Screening of crystals of space group R32 for a target maximum zone-centre phonon frequency without LO shift

Calculations with PBEsol in VASP are used to find, among 9 crystals of space group R32, one with a maximum zone-centre phonon frequency without LO shift of 391.3 cm⁻¹ within 20.0 cm⁻¹. Each calculation treats a single candidate. Earlier calculations provide the volume per atom for all candidates. These values are collected below.

| candidate | volume per atom (Å³) |
|---|---|
| CdSiO3 | 10.234 |
| AlGaS3 | 17.524 |
| AlInO3 | 10.591 |
| MgHfO3 | 11.348 |
| Ni3S2 | 12.858 |
| Ag5Sn | 17.571 |
| LaLuAl2O6 | 10.321 |
| LaScAl2O6 | 10.198 |
| TaW2N3 | 10.273 |

Among crystals of space group R32, a larger volume per atom has mostly gone with a lower maximum zone-centre phonon frequency without LO shift in earlier results, and the choice is made accordingly. LaLuAl2O6 is calculated first and gives 758.8 cm⁻¹. Being above the target, the result points to a crystal with a larger volume per atom. For AlGaS3, with 17.524 Å³, the calculation gives 394.6 cm⁻¹. Since this crystal matches the target of 391.3 cm⁻¹, the search concludes with it.